Search among crystals of space group P-3m1 for a target maximum zone-centre phonon frequency without LO shift

Which of 12 crystals of space group P-3m1 has a maximum zone-centre phonon frequency without LO shift of 3740.41 cm⁻¹, within 20.00 cm⁻¹? We calculate the maximum zone-centre phonon frequency without LO shift for one candidate at a time, with PBE+D3(BJ) in VASP.

The volume per atom of each candidate is known from earlier calculations:

| candidate | volume per atom (Å³) |
|---|---|
| PtIrO4 | 11.94 |
| Hf3Se2S4 | 22.40 |
| ReTeS | 19.95 |
| K3BrCl2 | 28.02 |
| Re2Se3S | 18.40 |
| MgH2O2 | 7.88 |
| Al2S3 | 18.15 |
| MgB2Cl8 | 24.53 |
| SnBi2Sb2Te7 | 32.26 |
| La2SeS2 | 37.03 |
| HfPt2Se6 | 21.53 |
| ZrSn4S10 | 22.36 |

Among crystals of space group P-3m1, a larger volume per atom has mostly gone with a lower maximum zone-centre phonon frequency without LO shift in earlier results, and the choice follows this.

Starting with ReTeS, we obtain a maximum zone-centre phonon frequency without LO shift of 399.12 cm⁻¹.

Since the value is too low, we pick MgH2O2, whose volume per atom is smaller at 7.88 Å³. The result is 3748.91 cm⁻¹.

This is the crystal that was looked for, and the search ends.